## Matching a target minimum direct gap within crystals that contain magnesium

Looking among 12 crystals that contain magnesium for a minimum direct gap of 1.670 eV within 0.100 eV. Minimum direct gap is calculated for one candidate at a time, with PBEsol in Quantum ESPRESSO 7.5.

Earlier calculations give the volume per atom of each candidate:

| candidate | structure | volume per atom (Å³) |
|---|---|---|
| MgSnO3 | I4/mcm | 11.9 |
| Mg2SiGeN4 | Pc | 11.2 |
| MgZnHg2Te4 | Pmm2 | 32.6 |
| MgPbSeS | P3m1 | 30.0 |
| MgVPO6 | Cm | 11.9 |
| Mg3BeO4 | I-42m | 10.5 |
| MgZnO2 | I4_1/amd | 9.5 |
| MgZnTe2 | R3m | 30.5 |
| Na2MgF4 | I4/mmm | 12.7 |
| MgSb2O6 | P4_2/mnm | 11.4 |
| MgZnTe2 | P-4m2 | 30.5 |
| SrMg2N2 | P-3m1 | 14.2 |

For crystals that contain magnesium, earlier results link a larger volume per atom mostly to a smaller minimum direct gap, which guides the next choice.

First candidate: MgZnTe2 (R3m), minimum direct gap 1.313 eV. That is too low, so the next candidate has a smaller volume per atom: MgPbSeS, with 30.0 Å³. It gives 1.717 eV. That meets the target. The search ends with this crystal after two runs.